The task is to find, among 13 films that contain cadmium, one whose electron affinity is 4.016 eV, within 0.040 eV. I calculate candidates one by one with PBEsol in VASP 6.6.1.

The mean nearest-neighbour distance of each candidate is known from earlier calculations and appears in the table below.

| candidate | crystal structure | film | mean nearest-neighbour distance (Å) |
|---|---|---|---|
| Cd5Se2S3(100) | I-4m2 | 4.2 Å | 2.4853 |
| CdSnP2(11-20) | R3m | 4.2 Å | 2.4511 |
| CdHgTeS(11-20) | R3m | 6.6 Å | 2.5643 |
| CdSnO3(0001) | R-3 | 15.0 Å | 2.0899 |
| Cd2TeSe(11-20) | P3m1 | 4.5 Å | 2.6140 |
| SrCd2Sb2(11-20) | P-3m1 | 7.1 Å | 2.9225 |
| Zn3CdO4(010) | Cm | 5.0 Å | 1.9298 |
| Zn4CdSe4S(100) | Imm2 | 6.0 Å | 2.3734 |
| ZnCd2Te3(010) | Imm2 | 20.2 Å | 2.6856 |
| ZnBeCdSe3(11-20) | P3m1 | 5.9 Å | 2.3289 |
| CdSe(110) | zinc blende | 12.9 Å | 2.6002 |
| ZnCd2SeS2(100) | Imm2 | 6.1 Å | 2.3762 |
| Cd3TeSe2(110) | Cmc2_1 | 4.3 Å | 2.6012 |

Earlier results for films that contain cadmium show that those with a larger mean nearest-neighbour distance mostly have a smaller electron affinity, and I use that to guide the choice.

My first calculation is for CdSnP2(11-20) and gives 4.205 eV. The value is too high. Next is CdHgTeS(11-20), with a larger mean nearest-neighbour distance of 2.5643 Å, and it gives 4.384 eV. Against the rule of thumb, CdHgTeS(11-20) takes me further from the target. Clearly more than the mean nearest-neighbour distance matters. Since the result lies above the target, I pick SrCd2Sb2(11-20), whose mean nearest-neighbour distance is larger at 2.9225 Å. It gives 3.632 eV. The linear estimate from the last two results points to a mean nearest-neighbour distance of about 2.7396 Å. ZnCd2Te3(010) is nearest among those left, with 2.6856 Å, and comes out at 4.038 eV. That is within the tolerance, so this is the crystal the search was for.